# Data for crystals that contain silicon: locating a given minimum direct gap

The aim is to find which of 13 crystals that contain silicon has a minimum direct gap of 3.099 eV, to within 0.100 eV. The minimum direct gap is calculated with LDA in SIESTA, one candidate at a time. Before these calculations, the crystal structures were relaxed with PBEsol.

Each candidate is listed below together with its mean atomic mass, which is already known.

| candidate | structure | mean atomic mass (u) |
|---|---|---|
| ZrSiGe2O6 | Pmm2 | 36.06 |
| Na6WSiO8 | P2 | 29.87 |
| Si2GeSnO8 | Cmm2 | 31.29 |
| Zr2TiSiO8 | I-4 | 32.20 |
| SiGe | C2/c | 50.36 |
| SnSiO4 | I-4m2 | 35.13 |
| Si3Ge | Cm | 39.22 |
| Ru2SiGe | P2_1 | 75.71 |
| Si2SnO6 | C222 | 30.10 |
| HfSi4C5 | P3m1 | 35.09 |
| Si5Sn | I-4m2 | 43.19 |
| ZrSiO4 | I4_1/a | 30.55 |
| Si5Ge3 | Cm | 44.79 |

In earlier results for crystals that contain silicon, a smaller minimum direct gap was mostly found where the mean atomic mass was higher. This relation, limited to crystals that contain silicon, is used to select candidates.

The search starts with SiGe, which gives 0.653 eV. This is too low, so the next candidate has a lower mean atomic mass: Si2SnO6, with 30.10 u. It gives 3.155 eV. This is the crystal sought, as its value is close enough to 3.099 eV.